# Searching crystals of three elements for a given elastic constant C13

Among 9 crystals of three elements, one is sought whose elastic constant C13 is 83 GPa, within 4 GPa. Each candidate is calculated in turn, using MACE-MPA-0 in MACE. Earlier calculations give the volume per atom for every candidate. They are listed below.

```
candidate,volume per atom (Å³)
Ca4SbAs (I4mm),29.916
In2AsP (P3m1),28.084
Co7Ag2Sn3 (P3m1),14.612
AlGa2N3 (P3m1),11.349
Na6SiSe (P-6m2),26.578
Cs6I4O (R-3c),51.531
Ti2MnCo (P4/mmm),12.999
Co2NiCu (P4/mmm),11.225
Al2InAs3 (P3m1),25.204
```

Earlier work on crystals of three elements gives a rule. A larger volume per atom mostly means a lower elastic constant C13. The search follows this rule. First, In2AsP is calculated. The result is 33 GPa. This is too low. So the next candidate should have a smaller volume per atom. It is Co7Ag2Sn3, with a volume per atom of 14.612 Å³. It gives 84 GPa. So this crystal meets the target of 83 GPa. The search stops.